Calculations with PBEsol in VASP were used to find the pressure that brings the lattice parameter a of CaZrCo2O6 (R32) to 5.2549 Å within 0.0010 Å. Calculations are available only at 0, 1.5, 3 and 4.5 GPa.

The search starts at 1.5 GPa, with a result of 5.2635 Å. It is known that pressure usually shortens the lattice parameters. As the value so far is too high, the next run used 3 GPa and yielded 5.2553 Å. This meets the target within the tolerance, so the search terminates.